The task is to find the thickness of a film with (110) faces that brings the band gap of BP (zinc blende) to 0.645 eV, within 0.020 eV. Each run is a PBE calculation in Quantum ESPRESSO 7.5. Runs are available only at 6.4, 8, 9.6 and 11.3 Å.

The search starts at 9.6 Å, which gives 0.509 eV. This value is too low. One run does not show which way to go. So a second run is made at 8 Å, and it gives 0.563 eV. Right direction, not yet far enough. The run at 6.4 Å yields 0.644 eV. With 0.644 eV at 6.4 Å, the target of 0.645 eV is met. The search ends after three runs.